**Finding the biaxial strain in the (0001) plane that gives RbKSn2O3 (R-3m) a chosen mean nearest-neighbour distance**

At what biaxial strain in the (0001) plane does the mean nearest-neighbour distance of RbKSn2O3 (R-3m) come to 2.338 Å, give or take 0.001 Å? This search answers the question with PBEsol calculations run in VASP 6.6.1. Runs are available at -1, -0.5, 0, +0.5 and +1 % and at no other settings.

A first calculation at 0 % returns 2.327 Å.

The value obtained so far is too low. Since stretching a crystal usually moves its atoms apart, the next run uses +1 %, which gives 2.338 Å. That is within the tolerance, and the search stops here, after two runs in total.